## Matching a target band gap within a set of crystals of space group C2

Which of 12 crystals of space group C2 has a band gap of 2.0 eV, within 0.2 eV? Candidates are calculated one after another with PBEsol, run in Quantum ESPRESSO.

Earlier calculations give the following values of formation energy for the candidates.

| candidate | formation energy (eV/atom) |
|---|---|
| HfSi3Ge2N8 | -0.8206 |
| HfSi3O8 | -2.9628 |
| Ge5Sn2Pb3 | 0.1888 |
| ZrSi2O6 | -2.9749 |
| Ti2Cr6CN3 | -0.5961 |
| Ga2In4Sb3As3 | -0.1442 |
| Si6GeSnO16 | -2.5255 |
| MgZn3Ge4O12 | -1.7681 |
| Zn4Te2SeS | -0.5222 |
| Ga5Sb2AsN2 | -0.1188 |
| ZrHf2Si2GeN8 | -1.1978 |
| AlB2BiO6 | -2.3172 |

The choice was guided by earlier results for crystals of space group C2: where the formation energy is higher, the band gap is mostly smaller.

The first candidate is Si6GeSnO16, with a band gap of 4.0 eV.

Above target, so the next candidate has a higher formation energy: MgZn3Ge4O12 at -1.7681 eV/atom, giving 2.1 eV.

This crystal matches the target, so the search is stopped. Total: two runs.